# Finding a crystal with a chosen maximum atomic spin moment among crystals of three elements

The target is a maximum atomic spin moment of 3.84 μB, within 0.10 μB, among 11 crystals of three elements. Calculations with PBE in Quantum ESPRESSO 7.5 were done for one candidate at a time. The mean nearest-neighbour distance of each candidate is already known from earlier calculations and is listed in the table below.

| candidate | structure | mean nearest-neighbour distance (Å) |
|---|---|---|
| FeNiO2 | Fd-3m | 2.115 |
| MnPdAs | P-62m | 2.576 |
| NbMnP | Pnma | 2.393 |
| TiNb3Co8 | P-4m2 | 2.497 |
| Fe2NiPt | Pmmm | 2.527 |
| NbCrO4 | I4_1md | 1.946 |
| VIrO3 | R3c | 2.013 |
| Co3Ni4Ag | P2/m | 2.476 |
| MnCdSe2 | P-3m1 | 2.774 |
| MnCd4S5 | P3m1 | 2.523 |
| CsMnI3 | P6_3/mmc | 3.162 |

Earlier results for crystals of three elements show that those with a larger mean nearest-neighbour distance mostly have a larger maximum atomic spin moment, and this was used to guide the choice of candidates. The search started with VIrO3, giving a maximum atomic spin moment of 1.42 μB. Since the result is too low, I moved to Fe2NiPt, whose mean nearest-neighbour distance is larger at 2.527 Å, and this gives 2.82 μB. Based on a straight line through the last two results, the mean nearest-neighbour distance needed is about 2.901 Å. The closest remaining candidate is MnCdSe2 (2.774 Å), giving 4.33 μB. A linear estimate based on the last two results suggests a mean nearest-neighbour distance of about 2.694 Å. Of the remaining crystals, MnPdAs (2.576 Å) lies nearest to this, and its result is 3.80 μB. This is close enough to 3.84 μB to meet the tolerance, so this crystal is the one that was wanted.